## Which share of Zr replaced by Hf gives Zr2SiC (Pmc2_1) the wanted formation energy

The task is to find the share of Zr replaced by Hf at which Zr2SiC (Pmc2_1) has a formation energy of -0.3746 eV/atom, to within 0.0020 eV/atom. The calculations use MACE-MPA-0 in MACE 0.3.16. The calculations can be set up for the following settings and no others: 0, 25, 50, 75 and 100 %.

Starting at 25 % gives -0.3988 eV/atom. The result falls short of the target. A second run at 50 % is needed to see the trend, and it yields -0.3872 eV/atom. The linear estimate from the last two runs is about 77 %. We use the closest setting, 75 %, and get -0.3735 eV/atom. The target is reached at 75 %, with -0.3735 eV/atom. This took three runs.